This section describes a search: at which share of Cu replaced by Ag does the volume per atom of GaCu6Sn (P-6m2) come to 16.84 Å³, within 0.30 Å³? The calculations were done with PET-OMat-S, using UPET. Only the settings 0, 33.3, 66.7, 83.3 and 100 % can be computed, and the search is restricted to these values.

At 33.3 %, the first calculation gives 15.26 Å³. Since the result is too low and the direction is not yet known, a second run follows at 66.7 %, giving 16.91 Å³. The result lies within the tolerance, which completes the search after two runs. Interpolation between the runs puts exactly 16.84 Å³ at roughly 65.3 %.